Question: which of 9 films that contain germanium has a work function of 4.80 eV, within 0.07 eV? The work function is calculated with PBE in GPAW 26.7.0, one candidate at a time.

The table lists the mean nearest-neighbour distance of each candidate. The values come from earlier calculations.

| candidate | crystal structure | film | mean nearest-neighbour distance (Å) |
|---|---|---|---|
| YGe(110) | Cmcm | 12.0 Å | 2.81 |
| PdGe(001) | Pnma | 12.7 Å | 2.52 |
| Si2Ge2SnC(100) | Imm2 | 7.7 Å | 2.10 |
| WSiGe(100) | – | 8 Å, Ge at the surface | 2.60 |
| NiGe(010) | Pmmn | 10.1 Å | 2.38 |
| HfVGe(001) | I4/mmm | 14.4 Å | 2.65 |
| Ge5Te2O8(001) | – | 9 Å, Te at the surface | 1.93 |
| Ge3Sn4(001) | C2/m | 6.2 Å | 2.85 |
| Ni2Ge(001) | Pnma | 7.3 Å | 2.39 |

The choice rests on earlier results for films that contain germanium. In these, the work function mostly falls as the mean nearest-neighbour distance rises. For YGe(110), the first candidate, the calculation gives 2.48 eV. The result is below the target. So the next pick is Si2Ge2SnC(100), with a smaller mean nearest-neighbour distance of 2.10 Å. It gives 4.75 eV. That is close enough to 4.80 eV. This crystal is the answer.